## The biaxial strain in its plane that gives WMoSe4 (single layer) a chosen band gap

The band gap of WMoSe4 (single layer) should come to 2.05 eV, within 0.01 eV. The biaxial strain in its plane that achieves this is sought with HSE06 in VASP. The crystal structures were relaxed beforehand with PBEsol. The available settings are -0.5, 0, +0.5 and +1 %, and nothing in between can be run.

Starting at 0 % yields 2.09 eV. Above target. A second run at +0.5 % is needed to see the direction, and it gives 2.05 eV. That is within the tolerance of the target, so the search ends.